# Target density of CuAgCl2 (P3m1): scan over biaxial strain in the (0001) plane

The task was to find the biaxial strain in the (0001) plane at which the density of CuAgCl2 (P3m1) reached 4.315 g/cm³, within 0.008 g/cm³. This was answered with calculations using PBE in GPAW 26.7.0. Runs could be carried out only at 0, +1.2, +2.4 and +3.6 %.

We started at +2.4 %, which gave 4.210 g/cm³. So far the value had been too low. It is established that stretching a crystal usually lowers its density, so +1.2 % was chosen for the next run, and it gave 4.261 g/cm³.

From the last two runs, a linear estimate placed the target near -0.1 %. We used the closest available setting, 0 %, and obtained 4.312 g/cm³. With this result inside the tolerance, the search was complete after three runs.